Which of 11 single layers has an effective hole mass of 0.394 mₑ, to within 0.030 mₑ? To answer this, the effective hole mass is calculated candidate by candidate with r2SCAN, using VASP 6.6.1.

The following table lists the band gap of each candidate, as known from earlier calculations.

```
candidate,band gap (eV)
W2MoTe3Se2S,1.3
HfSe2,1.0
GaN,2.7
W2TeS3,1.6
W2TeSe3,1.5
BiTeI,1.8
PdPtSe2S2,1.5
Pd2Pt2TeSe4S3,1.5
Sc3BiTe3Se3,1.4
Sn6TeSe10S,0.9
ScSnSbS4,1.2
```

The choice of candidate follows a trend seen in earlier results for single layers: where the band gap is larger, the effective hole mass is mostly larger as well.

The first candidate is BiTeI, for which the effective hole mass comes out as 0.767 mₑ. To bring the value down toward the target, a crystal with a smaller band gap is chosen next: W2TeSe3, at 1.5 eV, which gives 0.432 mₑ. Since the result lies above the target, we turn to a crystal with a smaller band gap, namely Sc3BiTe3Se3 at 1.4 eV. It gives 0.414 mₑ. This crystal thus meets the target within the tolerance, which concludes the search after three runs.